**Adjusting pressure to reach a set lattice parameter a in ScAlN2 (P-4m2)**

For ScAlN2 (P-4m2), the pressure was sought at which the lattice parameter a equalled 3.2441 Å to within 0.0010 Å. The runs used PBEsol in VASP. Runs were possible only at the following settings: 0, 1.5, 3 and 4.5 GPa.

A first calculation was made at 4.5 GPa. The result was 3.2256 Å. The run left the value too low. As pressure usually shortens the lattice parameters, the setting was moved to 3 GPa, and the result was 3.2347 Å.

From the last two runs, a linear estimate placed the target near 1.5 GPa. The nearest available setting, 1.5 GPa, gave 3.2442 Å. This was within the tolerance of the target, and the search ended after three runs.